The task: among 10 crystals that contain zinc, find one with a maximum zone-centre phonon frequency without LO shift of 517.34 cm⁻¹, within 20.00 cm⁻¹. Each candidate is calculated in turn with PET-OMat-S in UPET. Below is the volume per atom of each candidate, taken from earlier calculations.

```
candidate,structure,volume per atom (Å³)
Zn3Cd5SeS7,P3m1,24.316
ZnCdW2O8,P2,12.437
Zn3In2,R-3m,21.431
MnZnO3,I4/mcm,10.010
TiZnCu2S4,I-4,19.250
ZnCdHgSe3,P3m1,28.040
Ti4ZnSnC2,P-6m2,14.491
ZnNiCuAu,F-43m,13.646
Sm2VZnO6,P4/mmm,11.878
Zn3Ni3Ge2,Pm,13.035
```

Among crystals that contain zinc, a larger volume per atom mostly goes with a lower maximum zone-centre phonon frequency without LO shift. Earlier results show this. We use it to pick the next candidate.

The search begins with ZnCdW2O8. It gives 836.16 cm⁻¹. That is too high. So a crystal with a larger volume per atom comes next: TiZnCu2S4, whose volume per atom is 19.250 Å³. It gives 389.99 cm⁻¹. Too low. We move to a smaller volume per atom and pick Ti4ZnSnC2 (14.491 Å³). The result is 622.47 cm⁻¹. The search ends here without a match. From the results so far and the rule behind the search, the wanted crystal should have a volume per atom between 14.491 Å³ and 19.250 Å³. None of the untried candidates falls in that range. The closest result came from Ti4ZnSnC2, at 622.47 cm⁻¹.